We want the strain along [11-20] under uniaxial stress at which the volume per atom of InTe (P6_3/mmc) comes to 35.701 Å³, give or take 0.020 Å³. Calculations with PBE+D3(BJ) in the unnamed plane-wave code should tell us. Keep in mind that the calculations can only be done at -0.75, 0, +0.75 and +1.5 %.

First up is 0 %, giving 35.429 Å³. So far the result is too low. We know that stretching a crystal usually gives it more volume, so that points to +0.75 % as the next setting. It gives 35.562 Å³.

A linear estimate from the last two points puts the target near +1.53 %, so we run the closest setting, +1.5 %, and get 35.689 Å³. That result is within the tolerance, which wraps up the search after three runs.